Which of 14 crystals that contain indium has a band gap of 1.051 eV, within 0.090 eV? We calculate the band gap one candidate at a time with LDA in SIESTA. The structures used here were obtained from an earlier relaxation with r2SCAN.

The mean atomic mass of each candidate is already known and listed below.

| candidate | structure | mean atomic mass (u) |
|---|---|---|
| GaInSbAs | Pm | 95.31 |
| AlIn3AsP3 | Cm | 67.41 |
| InTlSe2 | I4/mcm | 119.29 |
| Ga5In3N8 | P3m1 | 50.32 |
| AlIn3Sb2P2 | Amm2 | 84.61 |
| Rb2KInF6 | Fm-3m | 43.88 |
| In4SbAs2P | R3m | 95.23 |
| Ga2InB2Sb5 | R3m | 88.47 |
| AlGaIn2P4 | P-4m2 | 56.28 |
| Sc4InBN6 | P3m1 | 32.46 |
| YSc3In4N8 | P3m1 | 49.69 |
| In2AsP | R-3m | 83.88 |
| ScAl4GaIn2O12 | P1 | 32.21 |
| Zn4AlInO7 | P6_3/mmc | 39.64 |

For crystals that contain indium, a smaller band gap has mostly been found together with a higher mean atomic mass, and the selection relies on this.

For Ga5In3N8, the first candidate, the band gap comes out as 0.318 eV. To raise the result, the search moves to a lower mean atomic mass with ScAl4GaIn2O12 (32.21 u), which gives 2.317 eV. Drawing a straight line through the last two results suggests a mean atomic mass near 43.68 u. The nearest remaining candidate is Rb2KInF6 (43.88 u), giving 5.201 eV. Contrary to the expected trend, Rb2KInF6 moves the result away from the target. The mean atomic mass is clearly not the whole story. To lower the result, the search moves to a higher mean atomic mass with YSc3In4N8 (49.69 u), which gives 1.112 eV. The search concludes with this crystal, which matches the target.